Share of Al replaced by Ti required for a target density in LaAlO3 (cubic perovskite)

This record addresses the following question: at which share of Al replaced by Ti does the density of LaAlO3 (cubic perovskite) reach 6.37 g/cm³, within 0.01 g/cm³? The answer is determined by calculations with SevenNet-0 in SevenNet 0.13.0. The search is restricted to the computed settings, namely 0, 33.3, 66.7 and 100 %.

Starting at 66.7 %, the value obtained is 6.34 g/cm³.

As the result falls short of the target and its dependence is not yet known, a further run is made at 0 %. It gives 6.42 g/cm³.

A straight line through the last two runs reaches the target at about 42 %. The nearest available setting is 33.3 %, which gives 6.37 g/cm³.

With this result the target of 6.37 g/cm³ is met within the tolerance, and the search ends.